Finding a crystal with a chosen maximum atomic spin moment among crystals of space group P2/m

Which of 8 crystals of space group P2/m has a maximum atomic spin moment of 1.042 μB, within 0.100 μB? To find out, we calculate the maximum atomic spin moment of one candidate after another with PBE in VASP. Structural relaxation had been done separately, with PBEsol, prior to the calculations reported here.

The following table lists the density of states near the Fermi level of each candidate, taken from earlier calculations.

| candidate | DOS within 0.2 eV of the Fermi level (states/eV per atom) |
|---|---|
| CoNi2Cu | 1.287 |
| MnFe4Pt5 | 0.731 |
| TiTa2VGe4 | 0.691 |
| MnFe4Ni5 | 0.836 |
| MnGaSe2Cl | 0.179 |
| MnGaSe2I | 0.292 |
| MnGaSe2Br | 0.207 |
| MnCr3Se4 | 0.748 |

Earlier results for crystals of space group P2/m show that those with a higher density of states near the Fermi level mostly have a smaller maximum atomic spin moment. This guides the choice of the next candidate.

1. We start with TiTa2VGe4, which gives 0.934 μB.
2. That is below the target, so we choose MnGaSe2Br, whose density of states near the Fermi level of 0.207 states/eV per atom is lower. It gives 4.228 μB.
3. To bring the value down, we go to a higher density of states near the Fermi level. The candidate MnGaSe2I, at 0.292 states/eV per atom, gives 4.086 μB.

The search ends here without a match. Based on the results so far and the rule that guided the search, the wanted crystal should have a density of states near the Fermi level between 0.292 states/eV per atom and 0.691 states/eV per atom, but none of the untried candidates falls in that range. The closest result came from TiTa2VGe4, at 0.934 μB.